Selecting among point defects in crystals that contain molybdenum by their change in volume per atom

Which of 13 point defects in crystals that contain molybdenum has a change in volume per atom of -0.69 %, within 0.10 %? The change in volume per atom was calculated for one candidate at a time with PBE+D3(BJ) in VASP.

The table below gives, for each candidate, the distance to the site's neighbours obtained in earlier calculations.

| candidate | crystal structure | defect | mean distance to neighbours (Å) |
|---|---|---|---|
| W3MoTe2Se6 | P3m1 | Cl-doped, cell of 48 atoms | 2.501 |
| WMoTeS3 | P3m1 | P-doped, cell of 24 atoms | 2.444 |
| MoSe2 | P6_3/mmc | Te-doped, cell of 24 atoms | 2.697 |
| NbWMo2S8 | P3m1 | Sb-doped, cell of 36 atoms | 2.586 |
| TaMoSe3S | P3m1 | 8.33% Cl, +1% biaxial strain in the (0001) plane | 2.576 |
| WMo3Se5S3 | P3m1 | P-doped, cell of 36 atoms | 2.417 |
| W2Mo2TeSe7 | P3m1 | In-doped, cell of 36 atoms | 2.745 |
| Mo2TeS3 | Imm2 | Re-doped, cell of 24 atoms | 2.588 |
| Mo4Te3SeS4 | Cm | V-doped, cell of 24 atoms | 2.410 |
| Nb2Mo2Se7S | P3m1 | Te-doped, cell of 36 atoms | 2.713 |
| WMo3Se4S4 | P3m1 | Ta-doped, cell of 36 atoms | 2.554 |
| ReMo3S8 | Pmm2 | I-doped, cell of 24 atoms | 2.963 |
| WMoTeSe3 | P3m1 | P-doped, cell of 24 atoms | 2.401 |

For point defects in crystals that contain molybdenum, earlier results indicate that the change in volume per atom is mostly larger where the distance to the site's neighbours is larger. The choice of candidates follows this tendency. The value obtained for In-doped W2Mo2TeSe7, the starting candidate, is 2.13 %. To lower the result, a candidate with a smaller distance to the site's neighbours is needed. Ta-doped WMo3Se4S4, at 2.554 Å, gives 0.46 %. Linear estimate from the last two points: target at a distance to the site's neighbours of about 2.422 Å. Closest remaining candidate: P-doped WMo3Se5S3, at 2.417 Å. Result: -0.70 %. The result falls within the tolerance, so this crystal is the one that was looked for, and the search ends after three runs.